**Finding the pressure that gives ZrC (NiAs type) the volume per atom we want**

Here is how I looked for the pressure that brings the volume per atom of ZrC (NiAs type) to 12.769 Å³, within 0.040 Å³. All runs used r2SCAN in the unnamed code. Only 0, 5, 10 and 15 GPa are available as settings for these runs.

First I tried 0 GPa and got 13.040 Å³. With the current value too high, and given that pressure lowers the volume per atom, the sensible next step was 10 GPa. It produced 12.520 Å³. Going by a straight line through the last two points, about 5.2 GPa should hit the target. The nearest setting, 5 GPa, gave 12.766 Å³. With that, the target of 12.769 Å³ is met within the tolerance, and the search is done.